**Identifying a crystal with a specified density among crystals of space group Fm-3m**

The aim of this search is to find which of 10 crystals of space group Fm-3m has a density of 2.22 g/cm³, within 0.20 g/cm³. The density is calculated for one candidate at a time with PBE in VASP 6.6.1. Each candidate's mean atomic mass, known beforehand, is given in the following table.

| candidate | mean atomic mass (u) |
|---|---|
| Sc3Re | 80.27 |
| K3TaH6 | 30.43 |
| Ti7Si | 45.39 |
| Al | 26.98 |
| YNb3N6 | 45.17 |
| CaH8 | 5.35 |
| OsGe7 | 87.33 |
| La3F | 108.93 |
| Ca2TiAlC6N6 | 19.44 |
| Ca2SiS6 | 33.40 |

For crystals of space group Fm-3m, a higher mean atomic mass has mostly been accompanied by a higher density in earlier results. This relation is used to direct the search.

The search started from Sc3Re, for which the calculated density is 6.77 g/cm³. The result lies above the target. Accordingly, Ca2TiAlC6N6 was selected, whose mean atomic mass of 19.44 u is lower. Its calculation yielded 1.77 g/cm³. From a linear estimate through the last two points, a mean atomic mass of about 24.91 u is expected to meet the target. Al, with 26.98 u, lies closest, and it gave 2.26 g/cm³. This crystal is therefore the one sought, and the search is concluded after three runs.